### The biaxial strain in the (10-10) plane that gives B (R-3m) a chosen effective electron mass

The question here is at which biaxial strain in the (10-10) plane the effective electron mass of B (R-3m) reaches 2.27 mₑ, within 0.03 mₑ. It is answered with LDA calculations in SIESTA 5.4.2. All structures were first relaxed with PBEsol, and the properties were then calculated on those geometries. Calculations for this entry are available only at -2.4, -1.6, -0.8 and 0 %.

Starting at −0.8 %, the calculation gives 2.01 mₑ. The result is below what is sought. To learn which way the setting should change, a second calculation is done at −2.4 %, which gives 2.50 mₑ. By a linear estimate from the last two runs, the target should lie near −1.65 %. Using the closest available setting, −1.6 %, gives 2.25 mₑ. This meets the target of 2.27 mₑ within the tolerance, and the search is complete.